Which of 11 crystals with the half-Heusler structure has an elastic constant C11 of 64.38 GPa, within 9.00 GPa? To answer this, PBE calculations are run in GPAW 26.7.0 on one candidate after another. The volume per atom of each candidate, known from earlier calculations, is listed in the table below.

```
candidate  volume per atom (Å³)
NaLiSe                    22.77
LiAgS                     18.15
NaLiS                     19.95
LiMgAl                    20.88
LiMgSn                    22.16
ZrPtSi                    19.16
HfPtSi                    18.99
TiPtSi                    17.13
VCoSi                     13.33
TaNiSi                    15.20
ScPtSb                    21.70
```

For crystals with the half-Heusler structure, it is known from earlier results that the volume per atom and the elastic constant C11 mostly move in opposite directions: those with a larger volume per atom tend to have a lower elastic constant C11. This served as a guide in choosing.

The first calculation is made for ZrPtSi and gives 219.78 GPa.

As this is above the target, the next candidate is NaLiSe, whose volume per atom of 22.77 Å³ is larger. Its calculation yields 52.91 GPa.

A linear estimate from the two most recent results places the target near a volume per atom of 22.52 Å³. Among the crystals left, LiMgSn, with 22.16 Å³, is closest and yields 48.49 GPa.

Against the rule of thumb, LiMgSn lies further from the target than the previous candidate. Evidently the volume per atom is not all that counts, and further candidates are considered. With the result too low, LiMgAl is chosen next for its smaller volume per atom of 20.88 Å³. It gives 41.97 GPa.

The result for LiMgAl moved away from the target, contrary to the rule of thumb, which shows that the volume per atom is not the only factor. The search nevertheless continues. With the result too low, NaLiS is chosen next for its smaller volume per atom of 19.95 Å³. It gives 64.87 GPa.

This value meets the target within the tolerance, so this crystal is the one being looked for.